At which strain along [111] under uniaxial stress does the mean nearest-neighbour distance of BAs (zinc blende) reach 2.0724 Å, within 0.0005 Å? Calculations with SCAN in VASP can answer this. Runs were possible at a fixed set of settings only. These were 0, +1.5, +3 and +4.5 %.

We start at +3 %. The result is 2.0754 Å.

The current value is too high. Here the physics helps, since stretching a crystal usually moves its atoms apart. The next setting is therefore +1.5 %. It gives 2.0723 Å.

That is within the tolerance, and the search ends.

Exactly 2.0724 Å would lie near +1.55 %, if we interpolate between the runs.